Which of 10 crystals of three elements comes to a minimum direct gap of 1.989 eV, within 0.100 eV? Calculations with PW91 in SIESTA, made one candidate at a time, answer this. All structures had first been relaxed using PBEsol.

Below, each candidate is listed with its mean atomic mass, which is already known.

| candidate | mean atomic mass (u) |
|---|---|
| Ge3SnO8 (R-3) | 38.72 |
| Sc3InN4 (C2/m) | 38.21 |
| Mg3ZnO4 (Pm-3m) | 25.29 |
| Si4SnC5 (R3m) | 29.11 |
| K3SbS4 (I-43m) | 45.91 |
| ScInN2 (R-3m) | 46.95 |
| ZrGe3O8 (Cm) | 36.43 |
| Pb5Se4S (I4/mmm) | 138.39 |
| AlInSe3 (R3c) | 75.74 |
| Zr3HfO8 (Amm2) | 48.35 |

Earlier results show a tendency among crystals of three elements: a higher mean atomic mass mostly goes with a smaller minimum direct gap. This served as a guide for the choice. I began with Sc3InN4, which gave 1.452 eV. To bring the value up, I chose Mg3ZnO4, whose mean atomic mass is lower at 25.29 u. Its result was 3.478 eV. A straight line through the last two results put the target at a mean atomic mass of about 34.79 u. Of the remaining candidates, ZrGe3O8 came nearest (36.43 u) and gave 2.653 eV. The search produced no crystal with the desired property. The closest value, 1.452 eV, was obtained for Sc3InN4. According to the computed results and the selection rule, a suitable crystal should have a mean atomic mass between 36.43 u and 38.21 u, but none of the candidates still untried has a mean atomic mass in that range.